**A crystal with a target effective hole mass among crystals that contain sulfur**

Which of 9 crystals that contain sulfur has an effective hole mass of 2.459 mₑ, within 0.050 mₑ? I calculated the effective hole mass for one candidate at a time, using PBE+D3 in GPAW. Structure relaxation was done earlier, with PBE. For each candidate, the minimum direct gap is known from previous calculations:

```
candidate   structure  minimum direct gap (eV)
Zn2Be2SeS3       P3m1                     2.03
GaCuSeS            Cc                     0.36
Na2LiS3          Amm2                     1.62
Cs2CdAu4S4       Ibam                     2.14
ZnHg2S3            C2                     1.61
SiGeS4           P2_1                     1.90
Au2PbS3            Cc                     0.38
Ca2Zn2SeS3       P3m1                     1.57
Li2CuTeS3I         Cm                     1.22
```

For crystals that contain sulfur, earlier results show a larger effective hole mass mostly in those with a larger minimum direct gap. The search follows this.

I started with GaCuSeS. Its effective hole mass comes out as 0.210 mₑ. Since the value is too low, the next choice is Cs2CdAu4S4, whose minimum direct gap is larger at 2.14 eV. The result is 2.460 mₑ. This is the crystal in question. The search is finished after two runs.